I ask which of 11 crystals of space group I-4m2 that contain phosphorus has a Young's modulus of 64.89 GPa, within 4.00 GPa, and calculate the Young's modulus one candidate at a time with PET-OMat-S in UPET. The table gives the formation energy of every candidate, as obtained in earlier calculations.

| candidate | formation energy (eV/atom) |
|---|---|
| AlIn2AsP2 | -0.3355 |
| Al3AsP2 | -0.5737 |
| Ga2TlP3 | -0.1830 |
| AlIn2P3 | -0.3516 |
| CeFeRuP2 | -0.9845 |
| CaMnFeP2 | -0.8330 |
| AlIn2Sb2P | -0.1355 |
| Al3P2N | -0.6781 |
| Al5As3P2 | -0.5334 |
| Al2BAsP2 | -0.2543 |
| Al2InSbP2 | -0.2980 |

Since earlier results for crystals of space group I-4m2 that contain phosphorus mostly pair a higher formation energy with a lower Young's modulus, I use the formation energy to pick which candidate to try. Al3P2N is calculated first and gives 151.48 GPa. Too high. A crystal with a higher formation energy comes next, namely AlIn2Sb2P at -0.1355 eV/atom, which gives 62.40 GPa. The value agrees with 64.89 GPa within the tolerance, so this crystal is the answer to the search.